Which of these 10 crystals of three elements has a mean nearest-neighbour distance of 2.77 Å, give or take 0.03 Å? One candidate at a time, MACE-MPA-0 calculations in MACE answer that.

Already known for every crystal is the mean atomic mass, given in the table below.

| candidate | mean atomic mass (u) |
|---|---|
| GaBSb2 (R3m) | 81.0 |
| HfTi3Si4 (Pmn2_1) | 54.3 |
| Nd2Zr2O7 (Fd-3m) | 53.0 |
| KCu4S3 (P4/mmm) | 48.7 |
| TaMo5N6 (C2/m) | 62.1 |
| NbRuO4 (I-4m2) | 43.0 |
| Ir3SnO8 (Immm) | 68.6 |
| AlCuAg2 (P4/mmm) | 76.6 |
| Au4TeSe5 (I4/m) | 131.0 |
| Ga3AlN4 (P3m1) | 36.5 |

The choice is guided by a trend seen in earlier results for crystals of three elements: a higher mean atomic mass mostly goes with a larger mean nearest-neighbour distance.

First up is NbRuO4, which gives 2.03 Å.

To bring the value up, Au4TeSe5 is next, as its mean atomic mass is higher (131.0 u). The result is 2.75 Å.

Close enough: this is the crystal that was wanted.